Among 13 films that contain strontium, a crystal is sought whose ionisation energy lies within 0.1 eV of 4.1 eV. The ionisation energy is obtained candidate by candidate from r2SCAN calculations in VASP 6.6.1.

The candidates and their band gaps, as known from earlier calculations, are summarised below.

```
candidate         crystal structure                    film  band gap (eV)
SrSnS2(010)                  P2_1/c                  11.7 Å           2.01
SrPbTe2(110)                      –  9 Å, Pb at the surface           1.06
SrAlSnH(11-20)                 P3m1                   8.9 Å           0.59
SrZrO2(11-20)                   R3m                   7.3 Å           0.16
SrSO3(010)                   P2_1/m                   7.9 Å           4.55
KSrCO3F(11-20)                P-6m2                  10.5 Å           4.30
SrCaSb(100)                  I4/mmm                   4.8 Å           0.41
SrBiIO2(100)                   Cmcm                   8.8 Å           1.36
BaSrCa2Sb2O(100)               I4mm                   4.8 Å           0.96
SrBi2O6(11-20)                P-31m                  11.1 Å           1.29
SrHfSb2(11-20)                 R-3m                   8.4 Å           0.36
Sr2FeO3(010)                   Immm                   7.6 Å           0.53
SrS(001)                  rock salt                  17.9 Å           2.90
```

Earlier results for films that contain strontium show that those with a larger band gap mostly have a higher ionisation energy, and this guides the choice of candidates.

The first candidate is KSrCO3F(11-20), whose ionisation energy comes out as 5.7 eV. Because the result is too high, a candidate with a smaller band gap followed, namely SrSnS2(010) with 2.01 eV. The calculated value is 4.1 eV. As this agrees with the target of 4.1 eV, the crystal in question is the one sought, found after two runs.